### KLaSn2O6 (Amm2): matching a target band gap by varying the biaxial strain in the (010) plane

The question was at which biaxial strain in the (010) plane the band gap of KLaSn2O6 (Amm2) reached 0.91 eV, within 0.03 eV. We answered it with PBE calculations in GPAW 26.7.0. The answer had to come from runs at -2, -1, 0, +1 and +2 %. Those were the only settings allowed.

At 0 %, the first run gave 1.18 eV.

The value lay above the target. One run could not tell us which way to move. At -1 %, we got 1.30 eV.

Fitting a straight line to the last two points gave about +2.2 %. At +2 %, the nearest available setting, the value was 0.90 eV.

This was within the tolerance. The search stopped.

All runs described above are collected here, in the order in which they were done.

| strain (%) | band gap (eV) |
|---|---|
| 0 | 1.18 |
| -1 | 1.30 |
| 2 | 0.90 |